Using PET-MAD-S 1.6 in UPET, I searched for the pressure that brings the density of ZrO2 (P4_2/nmc) to 6.14 g/cm³, within 0.01 g/cm³. Runs can be done at 0, 1.5, 3 and 6 GPa and at no other setting.

At 0 GPa, the first run gave 6.03 g/cm³.

The value so far is too low. Since pressure raises the density, I moved to 3 GPa, which gave 6.13 g/cm³. Since this lies within the tolerance, no further runs were needed. The search took two runs in total.